One at a time, 12 films that contain copper are calculated with EAM in LAMMPS until one shows a surface energy of 1.58 J/m², within 0.05 J/m². The table below summarises the mean nearest-neighbour distance of the candidates, known from earlier calculations.

```
candidate	crystal structure	film	mean nearest-neighbour distance (Å)
CoCu2(11-20)	CdI2 type	5.0 Å	2.4664
Co2CuPt(110)	Pmmm	6.3 Å	2.5223
ZrAlCu2(110)	Heusler	6.6 Å	2.6776
Co2Ni3Cu2(11-20)	R3m	3.7 Å	2.4598
Cu2Au(11-20)	CdI2 type	4.1 Å	2.5013
NiCu2(010)	Immm	8.8 Å	2.5052
Cu3Pt(100)	P2/m	4.2 Å	2.3894
AlCu5(100)	C2/m	6.3 Å	2.5480
CoNiCu(110)	Imm2	10.1 Å	2.4916
FeCu3(110)	P4/mmm	3.6 Å	2.5194
CoCuPt(11-20)	P3m1	6.6 Å	2.5131
CuAu3(110)	P4/mmm	6.1 Å	2.6237
```

Earlier results for films that contain copper show that those with a larger mean nearest-neighbour distance mostly have a lower surface energy, which guides the choice among these candidates. Calculated first, Cu2Au(11-20) gives 1.68 J/m². Since the result is too high, the next candidate has a larger mean nearest-neighbour distance. This is FeCu3(110), at 2.5194 Å, and it gives 1.59 J/m². Since this is within the tolerance of the target value, this crystal is the one that was looked for, found after two runs.